Finding a target density of states near the Fermi level in films with (010) faces

Among 11 films with (010) faces, we look for a density of states near the Fermi level of 0.802 states/eV per atom within 0.030 states/eV per atom. Candidates are run one after another, with PBEsol in Quantum ESPRESSO 7.5.

The table lists the mean nearest-neighbour distance of each candidate from earlier calculations.

| candidate | crystal structure | film | mean nearest-neighbour distance (Å) |
|---|---|---|---|
| Zr2NbCN2(010) | Imm2 | 6.8 Å | 2.1852 |
| YSc5N6(010) | Cmmm | 13.6 Å | 2.2058 |
| TaWMo(010) | Fmm2 | 4.5 Å | 2.5989 |
| VCo2NiSi2(010) | P2_1/m | 5.3 Å | 2.2830 |
| NiPdSi2(010) | Pmc2_1 | 11.7 Å | 2.3252 |
| FeCo(010) | Cmmm | 10.0 Å | 2.3873 |
| Pt3Ge(010) | C2/m | 3.9 Å | 2.3956 |
| LaAu(010) | Cmcm | 17.0 Å | 3.0923 |
| Zr2HfN3(010) | Immm | 6.8 Å | 2.1995 |
| AgW3(010) | Cmmm | 6.6 Å | 2.6720 |
| ZrP2(010) | Pnma | 5.2 Å | 2.3380 |

Earlier results show a trend for films with (010) faces. A larger mean nearest-neighbour distance usually comes with a higher density of states near the Fermi level. We choose candidates with this in mind.

For TaWMo(010), the first candidate, the density of states near the Fermi level is 1.117 states/eV per atom. Too high. Next is Pt3Ge(010), whose mean nearest-neighbour distance is smaller, at 2.3956 Å. The result is 0.786 states/eV per atom. That matches 0.802 states/eV per atom. The search ends after two runs.